Finding the share of Se replaced by S that gives Sc2GeSe4 (I-4m2) the wanted density

The question is at which share of Se replaced by S the density of Sc2GeSe4 (I-4m2) comes to 4.12 g/cm³, within 0.08 g/cm³. It is settled by PET-OMAD-S calculations run in UPET. The settings open to us are limited to 0, 25, 50, 75 and 100 %.

First run at 25 % gives 4.64 g/cm³. Too high. With one point the direction is unknown, so the next run is at 0 %, giving 5.00 g/cm³. A linear estimate from the last two runs points to about 61 %. The closest available setting, 50 %, gives 4.28 g/cm³. The step helped but fell short. Continuing to 100 % gives 3.46 g/cm³. Target bracketed by 50 % and 100 %. Next run at 75 %, between them: 3.89 g/cm³. Neither 50 % nor 75 % is within the tolerance, although 4.12 g/cm³ falls between their results and no available setting lies between them. Best: 50 %, 4.28 g/cm³. Interpolating linearly gives about 60 %.